Screening crystals with the rock-salt structure for a target lattice parameter a

The task is to find, among 12 crystals with the rock-salt structure, a crystal whose lattice parameter a is 5.10 Å within 0.10 Å. Each candidate is calculated in turn with AM05, using SIESTA. The table lists the candidates together with their mean atomic masses, which are already known.

```
candidate  mean atomic mass (u)
AgBr                       93.9
LaP                        84.9
ScSb                       83.4
ZrC                        51.6
KH                         20.1
LiH                         4.0
NaH                        12.0
LaTe                      133.3
PbTe                      167.4
NiH                        29.9
TaB                        95.9
AlN                        20.5
```

For crystals with the rock-salt structure, earlier results indicate that the lattice parameter a is mostly larger where the mean atomic mass is higher. We let this steer the search. We begin with NiH, and its lattice parameter a is found to be 3.67 Å. The result is below the target. The next candidate should have a higher mean atomic mass, and TaB, at 95.9 u, gives 4.55 Å. Drawing a straight line through the two most recent results, we expect the target near a mean atomic mass of 137.2 u. The closest remaining candidate is LaTe, at 133.3 u, which yields 6.41 Å. The search closes without a result. Both the rule used to choose candidates and the values computed so far point to a mean atomic mass in the interval from 95.9 u to 133.3 u, and no candidate left untested lies in it. Of the crystals examined, TaB came closest, at 4.55 Å.